Finding the thickness of a film with (010) faces that gives AlGa2InP4 (Cm) the ionisation energy we want

To find the thickness of a film with (010) faces at which the ionisation energy of AlGa2InP4 (Cm) comes to 5.447 eV (within 0.020 eV), I did a series of PBE calculations with VASP 6.6.1. For the setting itself, the options are limited to 4, 5.9, 7.9 and 9.9 Å.

I started at 5.9 Å, which gave 5.626 eV. Since the value was too high and a single run gives no direction, I tried 4 Å next and got 5.748 eV. Since the last step went the wrong way, I switched to 7.9 Å on the other side and got 5.539 eV. Right direction, not far enough. Going on to 9.9 Å gave 5.445 eV. This lands close enough to the target of 5.447 eV, and the search ended after four runs.